Calculations with PET-OMat-S, performed in UPET 0.3.1, are used to determine the share of Al replaced by Pb at which Al5GaAs6 (Cm) attains a lattice parameter c of 9.66 Å, to within 0.01 Å. The set of settings at which calculations were possible is limited to 0, 6.67, 10 and 20 %.

The first calculation, at 6.67 %, gives 9.73 Å. The value lies above the target. To establish the direction in which to proceed, a second run is made at 0 %, with the result 9.66 Å. With this result inside the tolerance, the search is complete after two runs.